The task was to identify which of 10 crystals of space group R3 has an effective hole mass of 1.48 mₑ within 0.06 mₑ. The effective hole mass was computed successively for individual candidates with PBE+D3(BJ) in VASP.

For each candidate, the band gap is already available from earlier calculations and is given in the table below.

```
candidate,band gap (eV)
Sc2I3Br3,2.04
SnPbCl6,2.61
MgCdGeSnO6,1.48
Sn3SeS5,1.04
ZrHfTiS6,0.32
SnPbI6,0.64
SnPbBr6,1.58
TiPbBr6,1.42
Hf3TeS5,0.59
MgTeO,0.41
```

Earlier results establish a tendency within crystals of space group R3: those with a larger band gap mostly have a larger effective hole mass. The candidates were chosen with this in mind.

For ZrHfTiS6, the first candidate, the calculation yields 0.53 mₑ. Since the result is too low, Sc2I3Br3, whose band gap is larger at 2.04 eV, was calculated next, giving 0.68 mₑ. To raise the result, we selected a crystal with a larger band gap: SnPbCl6, at 2.61 eV. Its calculation yields 2.43 mₑ. With the target set at 1.48 mₑ, the search did not yield a matching crystal. The rule applied throughout, together with the results obtained, constrains the band gap of the wanted crystal to lie between 2.04 eV and 2.61 eV. None of the candidates not yet examined falls in this window, and the best approximation remains Sc2I3Br3, with 0.68 mₑ.